## Finding a crystal with a set Fermi velocity among crystals of the CdI2 type

Among 8 crystals of the CdI2 type, one with a Fermi velocity of 5.7 ×10⁵ m/s is sought. The tolerance is 0.1 ×10⁵ m/s. Calculations use LDA+SOC in FLEUR and cover one candidate per run. The crystal structures had been relaxed with PBE+D3(BJ) before these calculations. The table lists the known mean atomic mass of each candidate.

```
candidate  mean atomic mass (u)
TaS2                       81.7
VS2                        38.4
NbS2                       52.3
TiS2                       37.3
PtTe2                     150.1
TaSe2                     113.0
TiSe2                      68.6
PtSe2                     117.7
```

Earlier results for crystals of the CdI2 type show a trend. Those with a higher mean atomic mass mostly have a higher Fermi velocity. This guides the choice of candidates. Run 1: TaS2. Result: 5.5 ×10⁵ m/s. The last result is too low. A crystal with a higher mean atomic mass is next. This is TaSe2, with a mean atomic mass of 113.0 u. It gives 5.5 ×10⁵ m/s. The value lies below the target. So the next candidate should have a higher mean atomic mass. PtSe2 is chosen, at 117.7 u. Its result is 4.5 ×10⁵ m/s. Against expectation, PtSe2 moved the result away from the target. The mean atomic mass does not explain everything. Since the value is too low, PtTe2 follows. Its mean atomic mass of 150.1 u is higher. The calculation gives 5.7 ×10⁵ m/s. This is the crystal looked for. The search concludes.